## Adjustment of uniaxial strain along x to reach a chosen volume per atom for ZnS (wurtzite)

The aim is to find the uniaxial strain along x that brings the volume per atom of ZnS (wurtzite) to 18.97 Å³ within 0.03 Å³, using PBEsol calculations performed in the unnamed code. The available runs are restricted to the settings -3, -2.4, -1.8, -1.2, -0.6 and 0 %.

A first calculation at -1.8 % gives 18.88 Å³. It is known that stretching a crystal usually gives it more volume. With the present value too low, the appropriate next setting is 0 %, and it gives 19.23 Å³. The last two results, joined by a straight line, reach the target at roughly -1.34 %. At -1.2 %, the nearest available setting, the result is 18.99 Å³. The value is within the tolerance of the target, so the search stops here, after three runs in total.

The runs described above are listed below in the order in which they were performed.

\begin{tabular}{lr}
\hline
strain (\%) & volume per atom (Å³) \\
\hline
-1.8 & 18.88 \\
0 & 19.23 \\
-1.2 & 18.99 \\
\hline
\end{tabular}